This section describes a search among 14 crystals of space group P3m1 for a transverse speed of sound of 1.9 km/s, with a tolerance of 0.1 km/s. Calculations are performed with MACE-MPA-0+D3(BJ) in MACE 0.3.16, one candidate at a time.

The candidates are listed below together with their mean atomic mass, which is known beforehand.

\begin{tabular}{lr}
\hline
candidate & mean atomic mass (u) \\
\hline
Zn2TeSe & 84 \\
MgBeHg2S4 & 70 \\
AlAgTe2 & 98 \\
Si7SnC8 & 26 \\
Ga4SbAs2P & 73 \\
Al4SbAs2P & 51 \\
ZnHgSe2 & 106 \\
InAlN2 & 42 \\
Ga6As5N & 67 \\
GaBSbP & 58 \\
In4SbAs2P & 95 \\
Mg3Zn4CdO8 & 36 \\
Zn3Hg3Te5Se & 126 \\
Hg3SeS2 & 124 \\
\hline
\end{tabular}

Earlier results for crystals of space group P3m1 show that those with a higher mean atomic mass mostly have a lower transverse speed of sound. This is used to guide the choice of candidates.

The search starts with Mg3Zn4CdO8, which gives 2.7 km/s. A higher mean atomic mass is sought in the next candidate because the last result lies above the target. This leads to GaBSbP, with 58 u, which gives 2.8 km/s. The result for GaBSbP moved away from the target, contrary to the rule of thumb, which shows that the mean atomic mass is not the only factor. The search is continued. A higher mean atomic mass is sought in the next candidate because the last result lies above the target. This leads to Zn2TeSe, with 84 u, which gives 1.9 km/s. With this result inside the tolerance, the crystal is identified as the one sought, after three runs.